# Matching a target band gap within a set of crystals of space group Cm

Which of 14 crystals of space group Cm has a band gap of 1.338 eV, within 0.060 eV? To find out, we calculate the band gap for one candidate after another with AM05 in VASP.

The following table lists the mean atomic mass of all candidates, which is already available.

| candidate | mean atomic mass (u) |
|---|---|
| SiSn | 73.4 |
| SnPb2SeS2 | 112.7 |
| AlGaIn2N4 | 47.8 |
| Sc2Sn2Se5 | 80.2 |
| TiSn3Se2S6 | 62.9 |
| SiC | 20.0 |
| AlGaW2S8 | 60.1 |
| YAl2InN4 | 39.2 |
| Y2AlIn3N6 | 52.8 |
| ScAlIn2N4 | 44.7 |
| WN | 98.9 |
| Si5Ge3Sn4 | 69.4 |
| Sn2Sb2Se5 | 97.3 |
| In2SiGeO7 | 40.2 |

To pick candidates, we rely on what earlier results for crystals of space group Cm show: those with a higher mean atomic mass mostly have a smaller band gap.

For AlGaW2S8, the first candidate, the calculation yields 0.000 eV. Because the result is too low, we choose YAl2InN4 next, whose mean atomic mass of 39.2 u is lower. Its value is 1.538 eV. The linear estimate from the last two results is a mean atomic mass of about 41.9 u, so we take In2SiGeO7, whose mean atomic mass of 40.2 u is nearest among those left. It gives 2.523 eV. Contrary to the rule of thumb, In2SiGeO7 takes us further from the target, which shows that the mean atomic mass alone does not decide the outcome. We carry on from here. Because the result is too high, we choose AlGaIn2N4 next, whose mean atomic mass of 47.8 u is higher. Its value is 0.595 eV. From a straight line through the previous two points, the target should correspond to a mean atomic mass near 44.9 u. ScAlIn2N4, with 44.7 u, is the closest candidate left and comes out at 1.359 eV. This is the crystal we were looking for, so the search ends here, after five runs.